# Crystals that contain lutetium: screening by minimum direct gap

Which of these 15 crystals that contain lutetium reaches a minimum direct gap of 4.3 eV within 0.1 eV? Running them in turn with PBEsol in the unnamed code. Earlier calculations give the formation energy of each candidate. They are listed below.

```
candidate           formation energy (eV/atom)
KLuTe2 (I4/mcm)                          −1.10
LuYO3 (R3c)                              −3.59
Lu2Sn2O7 (Fd-3m)                         −2.61
KLuCdH6 (P3m1)                           −0.08
LaLuSc2O6 (R3)                           −3.57
RbLuAsI (R3m)                            −1.19
LaLuY2O6 (I-42m)                         −3.23
LuV4AgO12 (P-1)                          −2.38
La2LuScO6 (Pm)                           −3.48
LaLu3O6 (P3m1)                           −3.48
Lu2Se3 (Immm)                            −1.78
LuSc2F9 (Cmmm)                           −3.98
LuScZr2O7 (Imma)                         −3.39
LuScAl2O6 (P2_1/c)                       −3.13
RbLuTe2 (I4/mcm)                         −1.11
```

Earlier results on crystals that contain lutetium: as the formation energy rises, the minimum direct gap mostly falls. A higher formation energy usually means a smaller minimum direct gap. This guides which candidate to try. Run 1 is KLuCdH6. Its minimum direct gap comes out at 1.3 eV. Too low a result points to a lower formation energy, and Lu2Sn2O7, at −2.61 eV/atom, is calculated next, yielding 2.7 eV. Under target, so lower formation energy next. Candidate LuSc2F9, formation energy −3.98 eV/atom. Result: 5.6 eV. Linear estimate: formation energy near −3.37 eV/atom. Nearest remaining candidate is LuScZr2O7, at −3.39 eV/atom. Got 2.0 eV. Linear estimate for formation energy: −3.77 eV/atom. LuYO3 is closest among those left, with −3.59 eV/atom. Value 4.2 eV. That matches the target of 4.3 eV. This is the crystal we looked for.